### What biaxial strain in the (001) plane gives Zn2Cd2TeSe3 (Cm) the volume per atom we are after

You wanted to know what biaxial strain in the (001) plane brings the volume per atom of Zn2Cd2TeSe3 (Cm) to 27.178 Å³, give or take 0.080 Å³. I ran SevenNet-0 calculations in SevenNet to find out. We can run at -4.5, -3, -1.5 and 0 %, but not at anything in between or beyond those.

The first run, at 0 %, gave 28.118 Å³. Because stretching a crystal usually gives it more volume, a value that is too high tells you which side of the range to search. I therefore went to −3 % and got 27.351 Å³. That step went the right way but not far enough, so I went further, to −4.5 %, which gave 26.936 Å³. So the search ends without a match. The target, 27.178 Å³, falls between the results for the neighbouring settings −4.5 % and −3 %, and neither is within the tolerance. The closest result is 27.351 Å³, for −3 %. On a straight line between the two, the target would be met at about −3.6 %.